The task is to find, among 14 crystals of three elements, one with a minimum direct gap of 6.4 eV within 0.2 eV. Each candidate is calculated in turn with PBE0 in the unnamed plane-wave code. The crystal structures were relaxed beforehand with another method, PBE+D3(BJ).

The table gives the known mean atomic mass of the candidates:

```json
[
  {"candidate": "GeSnF8", "structure": "C2/m", "mean atomic mass (u)": 34},
  {"candidate": "GePbF8", "structure": "C2/m", "mean atomic mass (u)": 43},
  {"candidate": "LuYCl6", "structure": "C2", "mean atomic mass (u)": 60},
  {"candidate": "MgCdCl4", "structure": "C2/m", "mean atomic mass (u)": 46},
  {"candidate": "W2Te3Se", "structure": "P3m1", "mean atomic mass (u)": 138},
  {"candidate": "V2Mo2O11", "structure": "R-3m", "mean atomic mass (u)": 31},
  {"candidate": "SnSeS", "structure": "P2/m", "mean atomic mass (u)": 77},
  {"candidate": "WMoSe4", "structure": "P-3m1", "mean atomic mass (u)": 99},
  {"candidate": "WMoS4", "structure": "P-3m1", "mean atomic mass (u)": 68},
  {"candidate": "SiGeF8", "structure": "C2/m", "mean atomic mass (u)": 25},
  {"candidate": "MgHgI4", "structure": "P-4m2", "mean atomic mass (u)": 122},
  {"candidate": "W2SeS3", "structure": "Cm", "mean atomic mass (u)": 90},
  {"candidate": "ZrPtSe4", "structure": "P2/m", "mean atomic mass (u)": 100},
  {"candidate": "WMoO4", "structure": "P-3m1", "mean atomic mass (u)": 57}
]
```

To choose the next candidate, use the trend seen earlier for crystals of three elements: those with a higher mean atomic mass mostly have a smaller minimum direct gap. Candidate one, W2SeS3, has a minimum direct gap of 2.7 eV. Since the value is too low, the search moves to a lower mean atomic mass. The choice is SiGeF8 (25 u), which gives 7.6 eV. The straight line through the last two points meets the target at a mean atomic mass near 41 u. The candidate closest to this is GePbF8 (43 u): 5.0 eV. From the last two results, a linear estimate points to a mean atomic mass of about 33 u. Of the remaining crystals, GeSnF8, at 34 u, is nearest. It gives 6.5 eV. The search therefore ends here, after four runs, with the crystal that reaches 6.4 eV.